**On the strain along [100] under uniaxial stress required for a given band gap of Lu2Si2O7 (C2/m)**

At what strain along [100] under uniaxial stress does the band gap of Lu2Si2O7 (C2/m) reach 4.70 eV, to within 0.01 eV? This question is addressed here by calculations with PBEsol in GPAW. The set of settings at which calculations were possible is limited to -2.4, -1.2, 0, +1.2 and +2.4 %.

A first run is made at 0 %, giving 4.62 eV. The value lies below the target. To establish the direction in which to proceed, a second run is made at +2.4 %, with the result 4.48 eV.

A straight line through the last two results reaches the target at about −1.4 %. The nearest available setting is −1.2 %, which gives 4.66 eV. On a linear estimate from the last two points, the target should be reached at roughly −2.0 %. At −2.4 %, the nearest setting available, the calculation gives 4.70 eV. This lies within the tolerance around the target of 4.70 eV, and the search ends after four runs.